**Selection from crystals of space group F-43m by degree of spin polarisation near the Fermi level**

The search covers 11 crystals of space group F-43m, with a target degree of spin polarisation near the Fermi level of 88.1 % and a tolerance of 3.0 %. The degree of spin polarisation near the Fermi level of one candidate at a time is calculated with PBEsol in GPAW. For each candidate, the mean nearest-neighbour distance from previous calculations is given in the table below.

\begin{tabular}{lr}
\hline
candidate & mean nearest-neighbour distance (Å) \\
\hline
MnNiRhSn & 2.647 \\
MnNiRhSi & 2.514 \\
ZnCrFeCo & 2.499 \\
RbKRhF6 & 2.160 \\
AlCoAgRu & 2.605 \\
AlNiRhRu & 2.546 \\
MnNiRhPb & 2.691 \\
CoNi2Pd & 2.482 \\
YZrFe4 & 2.628 \\
Co2NiSn & 2.537 \\
MnNiRhGe & 2.551 \\
\hline
\end{tabular}

Among crystals of space group F-43m, those with a larger mean nearest-neighbour distance have mostly had a lower degree of spin polarisation near the Fermi level in earlier results, and the search uses this as a guide. Candidate 1 is MnNiRhSn, and the result is 31.7 %. The value lies below the target, so RbKRhF6, whose mean nearest-neighbour distance is smaller at 2.160 Å, is calculated next. It gives 99.4 %. Too high. Moving to a larger mean nearest-neighbour distance, the next candidate is CoNi2Pd (2.482 Å), with a result of 74.7 %. Outcome of the screening: no match. Expected range of mean nearest-neighbour distance, from the results and the search rule: 2.160 Å to 2.482 Å. Untried candidates in that range: none. Closest computed value: 99.4 %, for RbKRhF6.